At which share of Sc replaced by Al does the band gap of YSc2N3 (Pmmm) reach 1.05 eV, to within 0.10 eV? Calculations with PBE in VASP 6.6.1 answer this. Calculations are limited to 25, 50, 75 and 100 %.

At 75 %, the first calculation gives 0.82 eV. That is too low, and one run does not show which way to go. A second run at 100 % gives 1.38 eV. The search ends without a match. 75 % and 100 % are neighbours among the available settings, and their results bracket 1.05 eV, yet both fall outside the tolerance. The closer one is 75 %, with 0.82 eV. Linear interpolation puts the target at about 85 %.